**The transverse strain of Cs2Sn4Br5Cl5 (Cm) as a function of strain along [100] under uniaxial stress, and where it hits the target**

Target: a transverse strain of 0.5 % for Cs2Sn4Br5Cl5 (Cm), with a tolerance of 0.1 %. The setting to vary is the strain along [100] under uniaxial stress, and the calculations use PBE in CP2K. We can only run the calculations at -2.4, -1.2, +1.2 and +2.4 %.

The first run, at +2.4 %, gives -0.4 %. The value so far is too low. Since a crystal that is stretched in one direction usually shrinks across it, we move to -1.2 %, which gives 0.2 %. A linear estimate based on the last two runs gives -3.0 %. Next is -2.4 %, the closest available setting, with a result of 0.5 %. This meets the target of 0.5 % within the tolerance. The search is complete.